Search for a target formation energy among crystals that contain barium

The aim is a crystal among 12 crystals that contain barium whose formation energy is −1.24 eV/atom, within 0.10 eV/atom. The formation energy is obtained with PBEsol in VASP 6.6.1 for one candidate after another. Earlier calculations provide the mean nearest-neighbour distance of all candidates. They are listed here.

```
candidate	mean nearest-neighbour distance (Å)
BaRu2As2 (I4/mmm)	2.6148
BaBe2Sb2 (I4/mmm)	2.7259
Ba2ZrTiO6 (P4/mmm)	2.1798
Ba3SrF8 (Pm-3m)	2.5684
Ba2TaOsO6 (P4/mmm)	2.1544
Ba2SrRuSe6 (R-3)	2.6783
BaZrB2O6 (R-3)	1.5889
BaCaZr2O6 (Imm2)	2.1688
Ba3SrBr2N2 (Pm)	2.8497
Ba3Ta2SnO9 (P-3m1)	2.1828
BaCa2Bi2 (Cmc2_1)	3.2349
Ba2HfSnSe6 (P-3m1)	2.8444
```

The choice among crystals that contain barium is guided by earlier results. Within crystals that contain barium, a larger mean nearest-neighbour distance mostly comes with a higher formation energy.

The search starts with BaCaZr2O6, which gives −3.37 eV/atom. The result falls short of the target. Ba2HfSnSe6, whose mean nearest-neighbour distance is larger at 2.8444 Å, follows and gives −1.28 eV/atom. The search ends with this crystal, which meets the target of −1.24 eV/atom after two runs.